At which strain along [010] under uniaxial stress does the density of TiPd (Pmma) reach 8.053 g/cm³, to within 0.007 g/cm³? Calculations with PBE in VASP 6.6.1 can answer that. Not every setting is open to calculation. Runs can be carried out at 0, +1.5, +3 and +4.5 % only.

A first calculation is made at +4.5 %. It returns 8.010 g/cm³.

It is well established that stretching a crystal usually lowers its density. Given that the current value is too low, +3 % is the natural next choice, and it yields 8.049 g/cm³. Close enough: the search is complete.